The share of Te replaced by Se at which the lattice parameter a of MgZnTe2 (P3m1) reaches 4.180 Å, within 0.020 Å, is determined from AM05 calculations performed with SIESTA 5.4.2. Calculations were restricted to 0, 16.7, 66.7, 83.3 and 100 %.

The search is started at 0 %, where 4.422 Å is obtained. The value from the first run at an extreme setting was found to be too high, which left settings on one side only. 66.7 % was taken next and gave 4.219 Å. A linear estimate from the last two runs places the target near 80 %, so the closest available setting, 83.3 %, is used next and yields 4.173 Å. This result is within the tolerance, so the search was concluded.